## Finding a crystal with a given surface energy among films that contain indium

Which of 12 films that contain indium has a surface energy of 0.605 J/m², within 0.050 J/m²? We calculate the surface energy for one candidate at a time, with LDA in CP2K.

Earlier calculations give the mean nearest-neighbour distance of each candidate. The table lists them.

| candidate | crystal structure | film | mean nearest-neighbour distance (Å) |
|---|---|---|---|
| AlGaInN3(100) | P2_1 | 9.8 Å | 1.892 |
| In2AsP(11-20) | P3m1 | 6.3 Å | 2.536 |
| InN(10-10) | wurtzite | 6.1 Å | 2.058 |
| GaInSeS(100) | Pmn2_1 | 3.9 Å | 2.448 |
| AlIn2SbP2(010) | Imm2 | 4.3 Å | 2.447 |
| GaInSbP(11-20) | P3m1 | 6.3 Å | 2.471 |
| Al2In2BAs5(010) | Cm | 7.9 Å | 2.308 |
| InAs(110) | zinc blende | 8.6 Å | 2.603 |
| GaIn2N3(100) | Cmc2_1 | 15.6 Å | 1.998 |
| AlIn2P3(010) | Cc | 7.0 Å | 2.384 |
| GaIn2As3(100) | Imm2 | 8.4 Å | 2.489 |
| Al2InSbAs2(100) | Imm2 | 6.3 Å | 2.505 |

We draw on earlier results for films that contain indium. In these, a larger mean nearest-neighbour distance mostly means a lower surface energy. That steers the choice. Candidate one is GaIn2N3(100). The calculation gives 1.735 J/m². The result lies above the target. The next candidate needs a larger mean nearest-neighbour distance. We take GaInSbP(11-20) (2.471 Å) and get 0.433 J/m². A straight line through the two latest results points to a mean nearest-neighbour distance near 2.409 Å. The remaining candidate closest to this is AlIn2P3(010) (2.384 Å). The calculation yields 0.763 J/m². The last two results give a linear estimate: a mean nearest-neighbour distance of about 2.426 Å. We take AlIn2SbP2(010), at 2.447 Å, as the nearest remaining candidate. It gives 0.622 J/m². AlIn2SbP2(010) meets the target with 0.622 J/m². The search takes four runs.